### Finding the biaxial strain in the (110) plane that gives FeCo6Pt (P4/mmm) the wanted strain normal to the plane

We want the biaxial strain in the (110) plane at which FeCo6Pt (P4/mmm) has a strain normal to the plane of −1.247 %, within 0.200 %. The calculations for this are done with EAM in LAMMPS. Only the settings -1.5, -0.75, +0.75 and +1.5 % can be used for the runs, so we have to pick from this list.

At +0.75 %, the first calculation gives −0.672 %.

The current result is too high. We can use what we know, namely that a crystal that is stretched in a plane usually gets thinner across it, to pick +1.5 % as the next setting. It gives −1.353 %.

This falls within the tolerance, so the search is finished.